# Adjusting the volume per atom of YSc2N3 (P-3m1) by varying the biaxial strain in the (0001) plane

The aim of this experiment is to find the biaxial strain in the (0001) plane at which YSc2N3 (P-3m1) has a volume per atom of 11.846 Å³, with a tolerance of 0.020 Å³. The runs use MACE-MPA-0+D3(BJ) in MACE 0.3.16. The possible settings for a run are limited to -2.4, -1.6, -0.8 and 0 %, so the answer has to be found among these values.

The first run, at 0 %, gives 12.315 Å³. Because stretching a crystal usually gives it more volume, a result that is too high tells us which side to search next. The protocol takes -0.8 % and obtains 12.161 Å³. The last two runs, joined by a straight line, point to roughly -2.44 %. The closest setting that can be used is -2.4 %, and it yields 11.854 Å³. With this the target of 11.846 Å³ is met within the tolerance, and the search is complete.

Each run mentioned above appears once in the table below, in the order of execution.

| strain (%) | volume per atom (Å³) |
|---|---|
| 0 | 12.315 |
| -0.8 | 12.161 |
| -2.4 | 11.854 |